### Search over the strain along [0001] under uniaxial stress for a target transverse strain in MoN (P6_3mc)

We determine the strain along [0001] under uniaxial stress at which the transverse strain of MoN (P6_3mc) reaches 0.15 % within 0.03 %, using PET-OMAD-S calculations in UPET. Calculations are available only at the following settings: -1, -0.5, +0.5 and +1 %.

The first run, at +0.5 %, gives -0.19 %.

The result so far is too low. Given that a crystal that is stretched in one direction usually shrinks across it, -0.5 % is chosen next and yields 0.16 %.

This meets the target of 0.15 % within tolerance, and the search stops.